We have 9 crystals of space group Pnnm and want one whose Debye temperature is 759.13 K, plus or minus 20.00 K. One candidate at a time, we calculate it with PBE in VASP. The table below lists the volume per atom for every candidate, taken from earlier calculations.

| candidate | volume per atom (Å³) |
|---|---|
| SrCl2 | 34.234 |
| RuP2 | 14.690 |
| RuSb2 | 21.804 |
| FeP2 | 12.691 |
| InSe | 28.759 |
| FeAs2 | 15.298 |
| CaCl2 | 29.105 |
| RuAs2 | 17.176 |
| OsP2 | 14.956 |

The choice is guided by earlier results for crystals of space group Pnnm, in which a larger volume per atom mostly came with a lower Debye temperature.

We start with FeAs2, and its Debye temperature comes out at 512.57 K. Too low. We go to a smaller volume per atom and take RuP2, whose volume per atom is 14.690 Å³. That gives 639.23 K. The result is below the target, so we pick a crystal with a smaller volume per atom, namely FeP2 at 12.691 Å³, and get 770.09 K. Since the result is within the tolerance of the target value, this is the crystal we wanted.